Picking, from crystals that contain molybdenum, a crystal with a chosen volume per atom

Suppose a volume per atom of 11.775 Å³ is required, within 0.600 Å³. Which of 9 crystals that contain molybdenum provides it? We calculate candidates one at a time, using the unnamed plane-wave code with r2SCAN+rVV10+SOC. For every candidate, the mean atomic mass is known in advance:

| candidate | mean atomic mass (u) |
|---|---|
| NbWMo2S8 (P-6m2) | 60.4 |
| MoSe2 (P6_3/mmc) | 84.6 |
| MoSe2 (R3m) | 84.6 |
| MoS2 (P6_3/mmc) | 53.4 |
| MoTe2 (R3m) | 117.0 |
| WMoN2 (P3m1) | 77.0 |
| MoSiC2 (P6_3mc) | 37.0 |
| TaMoN (P4/nmm) | 97.0 |
| MoTe2 (P6_3/mmc) | 117.0 |

To guide the choice, we use a trend from earlier results for crystals that contain molybdenum: those with a higher mean atomic mass mostly have a larger volume per atom.

Starting with TaMoN, the calculation gives a volume per atom of 12.566 Å³. Too high, then. Next is MoSe2 (P6_3/mmc), whose mean atomic mass of 84.6 u is lower, and it yields 20.649 Å³. For MoSe2 (P6_3/mmc), the outcome runs against the tendency, so mean atomic mass does not account for everything. The search goes on. To bring the value down, MoSiC2 is calculated (mean atomic mass 37.0 u, lower): 11.568 Å³. So MoSiC2 is the answer, with 11.568 Å³, found after three runs.